It is to be determined at which biaxial strain in the (001) plane the density of SrTiO3 (cubic perovskite) reaches 4.89 g/cm³, within 0.01 g/cm³. This is answered by calculations with rigid-ion Morse in LAMMPS. The available settings are limited to 0, +1, +2 and +3 %, and no runs are possible at other values.

The initial setting is 0 %, for which the calculation gives 5.05 g/cm³. The value obtained so far is too high. Since stretching a crystal usually lowers its density, the next run is made with +2 %, which gives 4.94 g/cm³.

The last two runs are joined by a straight line, which meets the target at roughly +2.9 %. A run at +3 %, the nearest available setting, yields 4.89 g/cm³. This is within the tolerance around the target of 4.89 g/cm³, and the search is ended after three runs.